Which of these 13 crystals of space group Fm-3m has a refractive index of 2.00, within 0.03? The refractive index is calculated with r2SCAN in the unnamed code, one candidate at a time. For each candidate, the band gap is known from earlier calculations:

| candidate | band gap (eV) |
|---|---|
| Cs2ZrF6 | 7.891 |
| Ba2YSbO6 | 4.759 |
| CaSnF6 | 6.669 |
| K2SiF6 | 8.602 |
| K2TaSbO6 | 3.358 |
| Cs2GeF6 | 7.370 |
| Mg2TaAlO6 | 2.473 |
| Ba2TaAlO6 | 4.137 |
| Ba2ZnWO6 | 3.428 |
| SnF3 | 3.378 |
| Cs2SiF6 | 8.094 |
| In2SiF6 | 4.085 |
| Cs2SnF6 | 6.783 |

Earlier results for crystals of space group Fm-3m show that those with a larger band gap mostly have a lower refractive index, which helps guide the choice.

A first calculation for Cs2SnF6 yields a refractive index of 1.43. That is too low, so the next candidate has a smaller band gap: K2TaSbO6, with 3.358 eV. It gives 2.05. A straight line through the last two results puts the target at a band gap of about 3.634 eV. Of the candidates left, Ba2ZnWO6 comes nearest, at 3.428 eV, and gives 2.14. Against the rule of thumb, Ba2ZnWO6 ends up further from the target. Clearly the band gap is not the only thing that matters here, so the search continues. To bring the value down, a crystal with a larger band gap is needed. Ba2TaAlO6, with a band gap of 4.137 eV, gives 2.08. From a straight line through the last two points, the target corresponds to a band gap of roughly 5.082 eV. Among the remaining crystals, Ba2YSbO6 with 4.759 eV comes closest. It gives 1.99. The result falls within the tolerance, so this crystal is the answer and no more candidates need checking.